Which of these 12 films that contain gallium has a work function of 4.286 eV, give or take 0.020 eV? One candidate at a time, PBE calculations in VASP 6.6.1 answer that.

Based on earlier calculations, the candidates have the following mean nearest-neighbour distance:

```
candidate	crystal structure	film	mean nearest-neighbour distance (Å)
TiGaCo2(110)	–	8 Å, Ga at the surface	2.474
GaRu2P(100)	P2_1	9.5 Å	2.341
GaInSbAs(010)	Pmm2	19.8 Å	2.645
Ga2Ni3Sb2(001)	C2/m	15.4 Å	2.433
Ga2Co3NiAs2(001)	–	9 Å, Ni at the surface	2.353
AlGaCoRu(110)	P4mm	8.4 Å	2.490
GaAlSb2(010)	Cm	11.2 Å	2.768
GaBi(110)	zinc blende	6.8 Å	2.787
GaAu(010)	Pnma	3.7 Å	2.686
ScGaInN3(100)	P2_1/m	16.7 Å	2.141
Ga2In3Te3Se2(100)	C2/m	9.5 Å	2.775
Ti5Al9Ga6(100)	–	10 Å, Ga at the surface	2.720
```

For films that contain gallium, earlier results suggest that a larger mean nearest-neighbour distance usually comes with a smaller work function, so the choice follows that trend.

I began with GaRu2P(100) and got a work function of 4.526 eV. That is too high, so a crystal with a larger mean nearest-neighbour distance comes next: AlGaCoRu(110), whose mean nearest-neighbour distance is 2.490 Å. It gives 4.770 eV. That moved away from the target for AlGaCoRu(110), so the rule based on mean nearest-neighbour distance clearly has limits. Since the result is above the target, I picked GaBi(110), with a larger mean nearest-neighbour distance of 2.787 Å, and got 4.212 eV. From a linear estimate, the target should be near a mean nearest-neighbour distance of 2.748 Å. Among the remaining crystals, GaAlSb2(010) (2.768 Å) is closest and gives 4.285 eV. Close enough: this is the crystal that was wanted.